The minimum direct gap of Ga4TeSe3 (P3m1) is to be brought to 1.080 eV, within 0.005 eV, by choosing the biaxial strain in the (0001) plane. r2SCAN+D4 calculations in VASP 6.6.1 are used. The calculations used structures relaxed beforehand with PBE+D3(BJ). Calculations are available only at -3, -2, -1 and 0 %.

A first calculation at 0 % yields 0.933 eV. A result that is too low at an extreme setting leaves settings on one side only. The search therefore continued with -1 %. This run gave 1.083 eV. This is close enough to the target. The search took two runs in all. Interpolating between the runs, exactly 1.080 eV corresponds to about -0.98 %.